# Data on Al (fcc): volume per atom versus share of Al replaced by Co

The aim here is to find the share of Al replaced by Co at which the volume per atom of Al (fcc) reaches 13.6 Å³ within 0.3 Å³, using optB88-vdW calculations in VASP 6.6.1. Runs are available at 0, 25, 50, 75 and 100 % and at no other settings, which means the setting in question can only be one of these.

At 0 %, the first value obtained is 16.7 Å³.

With the first run placed at an extreme setting and its result too high, the remaining choices all lay on one side of it. The search therefore continued with 25 %, and the result there was 13.6 Å³.

Since the value is within the tolerance, the search ends at this run, having used two runs in total.